So here's the problem: of 11 crystals that contain tellurium, which one has a density of 8.931 g/cm³, to within 0.100 g/cm³? We'll compute the density one candidate at a time, with PBE+D3(BJ) in VASP. We start with the mean atomic mass, which is known for all of them.

\begin{tabular}{lrr}
\hline
candidate & structure & mean atomic mass (u) \\
\hline
WTe2 & Pmn2\_1 & 146.35 \\
InTe & C2/m & 121.21 \\
W3SnTe5Se3 & Pm & 128.76 \\
Sb2TeS2 & R-3m & 87.05 \\
PtMoTe2S2 & P3m1 & 101.73 \\
LaScTe3 & P3m1 & 113.33 \\
W3SnTe3Se5 & Pm & 120.66 \\
Bi3Te2Se & P3m1 & 160.19 \\
NbVTe4 & P-6m2 & 109.04 \\
ZrMoTe2Se2 & Pm & 100.05 \\
Sb4TeSe4O & Cm & 94.65 \\
\hline
\end{tabular}

Earlier results for crystals that contain tellurium show that those with a higher mean atomic mass mostly have a higher density. That gives us a way to choose the next candidate.

The first candidate is WTe2, which gives 9.831 g/cm³. The result is above the target, so we pick a crystal with a lower mean atomic mass, namely InTe at 121.21 u, and get 6.594 g/cm³. The result is below the target, so we pick a crystal with a higher mean atomic mass, namely W3SnTe5Se3 at 128.76 u, and get 8.913 g/cm³. This is close enough to the target of 8.931 g/cm³, so the search can stop with this crystal.